We search for the strain along [100] under uniaxial stress that gives HfTi5N6 (C2/m) a mean nearest-neighbour distance of 2.053 Å within 0.001 Å. The mean nearest-neighbour distance is calculated with GFN1-xTB in tblite. Only the settings -1.6, -0.8, 0, +0.8 and +1.6 % are available for calculation.

At +0.8 %, the first run yields 2.058 Å. The last result was too high. The relevant physical fact is that stretching a crystal usually moves its atoms apart. Accordingly, 0 % was chosen next. This run gave 2.055 Å. The last two runs, joined by a straight line, point to about -0.53 %. The closest available setting, -0.8 %, gives 2.053 Å. The deviation from 2.053 Å is within the tolerance. In total, the search took three runs.